Which of 15 crystals of space group R-3c has a mean nearest-neighbour distance of 2.1434 Å, within 0.0500 Å? We answer this by calculating the mean nearest-neighbour distance of one candidate after another with PET-OMat-S in UPET.

The mean atomic mass of each candidate is already known and is listed below.

```
candidate  mean atomic mass (u)
NbAl5                     37.97
Co3C                      47.20
Mn2S3                     41.21
ScGaO3                    32.54
ScF3                      25.49
Cs4PbBr6                 110.75
FeCO3                     23.17
CaGeO3                    32.14
LaCrO3                    47.78
InF3                      42.95
Gd2O3                     72.50
CaSiO3                    23.23
YScO3                     36.37
CaCO3                     20.02
ZnCO3                     25.08
```

The choice of candidates follows a trend from earlier results for crystals of space group R-3c: a higher mean atomic mass mostly comes with a larger mean nearest-neighbour distance. We start with CaSiO3, which gives 1.7484 Å. Since the result falls short of the target, the next candidate has a higher mean atomic mass. This is Mn2S3 (41.21 u), which gives 2.3247 Å. The linear estimate from the last two results places the target near a mean atomic mass of 35.55 u. The closest remaining candidate is YScO3, at 36.37 u, which yields 2.1175 Å. This crystal is therefore the one sought, found after three runs.